Calculations with UPET at the PET-MAD-S 1.6 level were used to find the biaxial strain in the (0001) plane for which the density of LiNbO3 (R-3c) lies within 0.006 g/cm³ of 4.604 g/cm³. I could run the calculations only at the following settings: -1, -0.5, 0, +0.5 and +1 %.

My first calculation was made at −1 % and gave 4.685 g/cm³. It is known that stretching a crystal usually lowers its density. Because the current value was too high, this pointed to −0.5 % as the next setting, and the run there gave 4.657 g/cm³.

The last two runs, joined by a straight line, point to about +0.45 %. I therefore calculated at +0.5 % and obtained 4.600 g/cm³. This is within the tolerance, so the search ended there after three runs.